### Choice of biaxial strain in the (0001) plane to reach a specified strain normal to the plane for HfAl2 (P6_3/mmc)

Using VASP 6.6.1 with PBEsol, a series of runs is made to locate the biaxial strain in the (0001) plane at which the strain normal to the plane of HfAl2 (P6_3/mmc) matches 0.4 % to within 0.1 %. The set of permitted settings is limited to -1.6, -0.8, +0.8 and +1.6 %, and any run must use one of these.

At +1.6 %, the starting point, the result is −0.8 %. The value so far is too low. Since a crystal that is stretched in a plane usually gets thinner across it, the next setting lies on the side this indicates, and +0.8 % gives −0.4 %. Fitting a straight line to the last two results puts the target at roughly −0.80 %. The closest setting that can be used is −0.8 %, and it gives 0.4 %. The target is reached to within tolerance, and the search ends.